The question here is which of 17 crystals of space group Amm2 has a mean nearest-neighbour distance of 2.57 Å, within 0.03 Å. We calculate the mean nearest-neighbour distance one candidate at a time, with SevenNet-0 in SevenNet. To guide the choice, here is the known mean atomic mass of each candidate.

```
candidate    mean atomic mass (u)
KLaHf2O6                     63.1
CaTiO3                       27.2
Hf3CoPd2Ge3                 113.9
Cu3Ag3Sn2                    94.0
TaPb2BiO6                    90.0
ZrWO5                        50.7
Sc3Cd2AgSn3                  91.5
MgZr4ZnO10                   38.4
SrCa2Ti3O9                   30.4
Ba2ZrTiO6                    51.0
Sr2NbBiO6                    57.3
KYTi2O6                      32.0
SrTiO3                       36.7
Ba2TiPbO6                    62.6
SrCaRu2O6                    42.6
TiTaNbCo9                    71.0
ZrHf2SiO8                    50.4
```

Among crystals of space group Amm2, a higher mean atomic mass has mostly gone with a larger mean nearest-neighbour distance in earlier results, and the search uses this to choose candidates.

First up is SrTiO3. The calculation gives a mean nearest-neighbour distance of 2.07 Å.

We need to go up, so we try TiTaNbCo9, whose mean atomic mass of 71.0 u is higher. The calculation gives 2.54 Å.

That matches 2.57 Å within the tolerance, so this crystal is the one, found after two runs.